Calculations with PBE in GPAW determine which thickness of a film with (100) faces brings the density of states near the Fermi level of WO2 (rutile) to 0.365 states/eV per atom, within 0.010 states/eV per atom. Runs are possible only at the following settings: 5, 7.5, 10 and 12.5 Å.

Run 1 is made at 5 Å. Result: 0.546 states/eV per atom.

The first run used the outermost setting and gave a value that is too high. Only settings on one side remain, so the next run uses 7.5 Å. It gives 0.370 states/eV per atom. The value is within the tolerance. The search ends.